Which pressure brings the density of Cd3BiP (Cmme) to 7.580 g/cm³? We accept anything within 0.010 g/cm³. To find out, we run PBEsol in VASP 6.6.1. The catch is that runs exist for 0, 0.5, 1 and 2 GPa and for nothing in between.

The search begins at 0 GPa, which gives 7.427 g/cm³. Right now we are too low. From physics, pressure raises the density. So the next run should use 0.5 GPa. That run gives 7.505 g/cm³.

Draw a straight line through the last two runs. It hits the target at about 0.98 GPa. The nearest setting we can use is 1 GPa, and it gives 7.579 g/cm³. This meets the target 7.580 g/cm³ within the tolerance. No more runs are needed.